The aim is to find the share of Pb replaced by Ag at which the mean nearest-neighbour distance of Pb (fcc) reaches 3.022 Å, within 0.030 Å, using PBEsol calculations in CP2K 2026.2. For now, the runs are limited to the settings 0, 25, 50, 75 and 100 %.

At 0 %, the first result is 3.553 Å. Starting from an end setting gave a result that is too high. The search therefore proceeds in the one direction left open, to 50 %, where the result is 3.145 Å. From the last two runs, a straight line puts the target at about 65 %. Closest to that is 75 %, with a result of 3.032 Å. Being within the tolerance, this result concludes the search.